## Determination of the biaxial strain in the (0001) plane at which Al3In5N8 (P3m1) attains a prescribed volume per atom

For Al3In5N8 (P3m1), the biaxial strain in the (0001) plane is sought at which the volume per atom equals 14.224 Å³ within a tolerance of 0.030 Å³. The calculations are done with PBE in Quantum ESPRESSO 7.5. Calculations can be carried out only at the following settings: -1.6, -0.8, 0, +0.8 and +1.6 %.

Starting at 0 %, the calculation gives 13.918 Å³. With the value too low, the choice of the next setting follows from physics: stretching a crystal usually gives it more volume. The run at +0.8 % gives 14.072 Å³. Taking the last two runs and assuming a straight line, the target is expected near +1.59 %. The nearest possible setting is +1.6 %, and it gives 14.226 Å³. The result agrees with the target of 14.224 Å³ within the tolerance, so the search is complete after three runs.